The target is a volume per atom of 18.620 Å³ ± 0.010 Å³ for LaSF (P4/nmm). The biaxial strain in the (001) plane is varied, and each setting is evaluated with PBEsol in Quantum ESPRESSO 7.5. Runs can be carried out at -0.5, 0, +0.5 and +1 % and at no other settings.

Starting at −0.5 % gave 18.364 Å³. It is known that stretching a crystal usually gives it more volume. Because the current value is too low, +0.5 % was chosen next, and it yielded 18.539 Å³. Joining the last two results by a straight line puts the target at roughly +0.96 %. At +1 %, the nearest available setting, the result was 18.626 Å³. The required value of 18.620 Å³ is reproduced within the tolerance. No further settings were tried.